The question here is at which strain along the line at right angles to a shortest lattice vector under uniaxial stress the ionisation energy of InBiSe3 (single layer) reaches 5.801 eV, within 0.005 eV. It is answered with PBE calculations in Quantum ESPRESSO. For this question the available runs cover 0, +1.2, +2.4 and +3.6 % only.

A first calculation at 0 % returns 5.774 eV. The opening run sat at the end of the available range and fell short of the target. Only one direction is left to try, so +2.4 % follows, with a result of 5.834 eV. By a linear estimate from the last two runs, the target should lie near +1.1 %. Using the closest available setting, +1.2 %, gives 5.801 eV. This result lies within the tolerance, and the search ends.